Using the unnamed code with HSE06, I went through 11 antimony-doped crystals one at a time to find one with a maximum gap near the Fermi level of 3.115 eV, within 0.090 eV. Earlier calculations give the distance to the site's neighbours of every candidate, listed below.

| candidate | crystal structure | defect | mean distance to neighbours (Å) |
|---|---|---|---|
| Zn2PN3 | Cmc2_1 | Sb-doped, cell of 36 atoms | 2.306 |
| In2S3 | R-3c | Sb-doped, cell of 40 atoms | 2.841 |
| Mg2ZnSe2S | Cmc2_1 | Sb-doped, cell of 48 atoms | 2.751 |
| AlN | wurtzite | Sb-doped, cell of 72 atoms | 2.225 |
| SrAgBiSe3 | P2_1/m | Sb-doped, cell of 24 atoms | 2.922 |
| Mg2CdSeS2 | Cmc2_1 | Sb-doped, cell of 36 atoms | 2.794 |
| In2Si2O7 | Fd-3m | Sb-doped, cell of 44 atoms | 1.957 |
| Al4Bi2O9 | Pbam | Sb-doped, cell of 30 atoms | 2.100 |
| Cd3Hg2SeS4 | I-4m2 | Sb-doped, cell of 30 atoms | 2.641 |
| MgCu2SiSe4 | Pmn2_1 | Sb-doped, cell of 32 atoms | 2.629 |
| ZnO | wurtzite | Sb-doped, cell of 36 atoms | 2.173 |

Past results on antimony-doped crystals point one way. A larger distance to the site's neighbours usually comes with a smaller maximum gap near the Fermi level, and that helps decide what to try. The first run is for Sb-doped MgCu2SiSe4: 0.833 eV. The result is below the target, so the next candidate should have a smaller distance to the site's neighbours. Sb-doped In2Si2O7 has 1.957 Å and comes out at 3.156 eV. That matches the target of 3.115 eV, and the search is done after two runs.